A survey of crystals that contain selenium for a chosen maximum zone-centre phonon frequency without LO shift

We search among 9 crystals that contain selenium for one whose maximum zone-centre phonon frequency without LO shift equals 288.82 cm⁻¹ to within 6.00 cm⁻¹. Each candidate is calculated in turn, using optB86b-vdW in VASP 6.6.1.

Each candidate's mean atomic mass, known beforehand, appears in the table that follows.

| candidate | structure | mean atomic mass (u) |
|---|---|---|
| Al2TeSe | R3m | 65.1 |
| MgScSe2I | I-4m2 | 70.8 |
| HfSe2 | CdI2 type | 112.1 |
| WSe2 | P6_3/mmc | 113.9 |
| MoSe2 | P6_3/mmc | 84.6 |
| In2TeSe | R3m | 109.1 |
| ZnHgSe2 | R3m | 106.0 |
| Pb4TeSe3 | Pm-3m | 149.2 |
| ZrHfSe4 | P-4m2 | 97.6 |

The choice of candidates is guided by what earlier results show for crystals that contain selenium, namely that those with a higher mean atomic mass mostly have a lower maximum zone-centre phonon frequency without LO shift. We start with Pb4TeSe3, for which the calculation gives 105.91 cm⁻¹. The result falls short of the target. We therefore choose ZrHfSe4, with its lower mean atomic mass of 97.6 u, and the calculation gives 232.39 cm⁻¹. A linear estimate from the last two results places the target at a mean atomic mass of roughly 74.6 u. Among those left, MgScSe2I, with 70.8 u, is nearest, and its result is 292.61 cm⁻¹. This is within the tolerance around the target of 288.82 cm⁻¹, so the crystal sought has been found.